At what biaxial strain in the (10-10) plane does the volume per atom of In6As5N (P31m) come to 25.28 Å³, to within 0.03 Å³? I looked for it with PBEsol, run in VASP 6.6.1. I can only run it at -1, -0.5, 0, +0.5 and +1 %.

I started at -0.5 %. That gives 25.42 Å³.

Right now the value is too high. Since stretching a crystal usually gives it more volume, I moved to -1 %. The value there is 25.27 Å³.

This is close enough to 25.28 Å³. The search ends after two runs.

By interpolation between the runs, 25.28 Å³ falls at about -0.967 %.